Formation energy as a selection criterion for crystals that contain gallium

The aim is to identify which of 9 crystals that contain gallium has a formation energy of -0.32 eV/atom, within 0.05 eV/atom. The formation energy is calculated for one candidate at a time, using PBEsol in Quantum ESPRESSO 7.5. For all candidates, the mean atomic mass is available in advance. The values are as follows.

| candidate | structure | mean atomic mass (u) |
|---|---|---|
| VGaPt2 | Heusler | 127.7 |
| Al3Ga2As4P | I-4m2 | 55.1 |
| Ga2InAu3C3 | P-62m | 97.9 |
| AlGa4Sb3N2 | R3m | 69.9 |
| Sc2GaN3 | Immm | 33.6 |
| Al2GaN3 | Pm | 27.6 |
| Al5GaSb6 | Pm | 77.9 |
| AlGa2In2P5 | Cm | 55.1 |
| AlGa3In2As6 | P3m1 | 76.3 |

In earlier results for crystals that contain gallium, those with a higher mean atomic mass have mostly shown a higher formation energy. The search makes use of this relation when selecting candidates.

The first candidate is Al5GaSb6, whose formation energy comes out as -0.12 eV/atom. As the result is too high, a candidate with a lower mean atomic mass is taken next. For AlGa4Sb3N2 (69.9 u), the calculation gives 0.10 eV/atom. The outcome for AlGa4Sb3N2 runs against the rule of thumb, as it moves away from the target. The mean atomic mass is therefore not a complete guide, and further candidates are considered. Being above the target, this result points to a crystal with a lower mean atomic mass. AlGa2In2P5, whose mean atomic mass is 55.1 u, gives -0.35 eV/atom. With this result the search is complete after three runs. The crystal matches -0.32 eV/atom within the tolerance.